**Finding the biaxial strain in the (0001) plane that gives GaGe2SbTe5 (P3m1) a target density**

The task is to find the biaxial strain in the (0001) plane that gives GaGe2SbTe5 (P3m1) a density of 6.60 g/cm³, to within 0.01 g/cm³. The runs use LDA in SIESTA 5.4.2. Calculations are available only at the following settings: -1.5, 0, +1.5 and +3 %.

Starting at 0 %, the run gives 6.67 g/cm³. The value so far is too high. Since stretching a crystal usually lowers its density, the next run moves to +3 %, which gives 6.53 g/cm³. Drawing a straight line through the last two results puts the target near +1.5 %. At the nearest setting, +1.5 %, the result is 6.60 g/cm³. The result is close enough to the target of 6.60 g/cm³, and the search stops here.